Finding a crystal with a set effective electron mass among crystals that contain indium

Among 11 crystals that contain indium, we look for one with an effective electron mass of 0.04 mₑ, within 0.01 mₑ. The effective electron mass is calculated with WC in GPAW 26.7.0 for one candidate after another. Before these calculations, the structures were relaxed with a different method, PBE. For each candidate, the table lists the band gap from earlier calculations.

| candidate | structure | band gap (eV) |
|---|---|---|
| ScInO3 | R32 | 2.673 |
| Ga3In2P5 | Imm2 | 0.808 |
| AlGaInP3 | P3m1 | 0.922 |
| AlInO3 | R32 | 2.256 |
| Al2GaIn3As4P2 | C2 | 0.442 |
| Ga4InP5 | Imm2 | 1.118 |
| Al3InP4 | Cm | 1.571 |
| Al2GaInS6 | R3 | 1.338 |
| Al2InSbAs2 | Cm | 0.515 |
| In3SbS4 | I-43m | 0.551 |
| Sc3InO6 | Cm | 3.237 |

Among crystals that contain indium, a larger band gap has mostly gone together with a larger effective electron mass in earlier results, and this guides our choice. We begin with Sc3InO6, for which the calculation gives 0.53 mₑ. The result is above the target. We therefore try Al2GaIn3As4P2, with a smaller band gap of 0.442 eV, and obtain 0.04 mₑ. This is the crystal we were looking for, and the search ends here after two runs.